Target: a volume per atom of 7.8 Å³ ± 0.1 Å³ for TiO2 (P4_2/mnm). Runs with PBEsol in Quantum ESPRESSO vary the share of Ti replaced by Si until the target is met. Runs are possible only at 0, 25, 50, 75 and 100 %.

A run at 75 % opens the search with 8.5 Å³.

That is too high. One run does not show which way to go, so a second run follows at 100 %. It gives 7.9 Å³.

The result is close enough to the target of 7.8 Å³. The search stops here.